**Density of CdCl2 (R-3m) as a function of biaxial strain in the (0001) plane**

The question is which biaxial strain in the (0001) plane brings the density of CdCl2 (R-3m) to 3.95 g/cm³, within 0.01 g/cm³. It is answered with PBE+D3(BJ) in VASP 6.6.1. The data set covers 0, +1.5, +3 and +4.5 % and no other settings.

First run: at 0 %, 4.06 g/cm³.

The last value was too high. It is known that stretching a crystal usually lowers its density. The next run therefore uses +3 %, and the result is 3.95 g/cm³.

This is within the tolerance. The search ends here.